Picking a crystal by band gap from crystals that contain lutetium

Question: which of the 11 crystals that contain lutetium has a band gap of 3.3 eV, within 0.2 eV? I calculate the band gap with PBE in GPAW, one candidate at a time. The geometries come from an earlier relaxation with PBEsol.

I already have the mean atomic mass for each of them:

| candidate | structure | mean atomic mass (u) |
|---|---|---|
| LuSc2AlO6 | P-6m2 | 38.79 |
| LuNi2B2C | I4/mmm | 54.33 |
| KLuIrO4 | I4mm | 67.18 |
| Lu3TaO7 | C222_1 | 74.35 |
| LuAl2BO6 | R32 | 33.57 |
| LaLuMgGe2 | Cmmm | 96.69 |
| LuYAl2O6 | R32 | 41.38 |
| Lu6ZnInC2 | P4/mmm | 125.40 |
| LuIr3B2 | P6/mmm | 128.88 |
| LuAl2GaO6 | R3 | 39.47 |
| K2LuAgI6 | Fm-3m | 112.24 |

Earlier results for crystals that contain lutetium show that those with a higher mean atomic mass mostly have a smaller band gap. I use this to choose the next candidate.

I start with Lu6ZnInC2: 0.0 eV. Below target, so I go to KLuIrO4, with a lower mean atomic mass of 67.18 u, and get 0.0 eV. The result is too low. Next is LuAl2BO6, with a mean atomic mass of 33.57 u, which is lower. It gives 3.2 eV. This is the crystal sought. Search finished after three runs.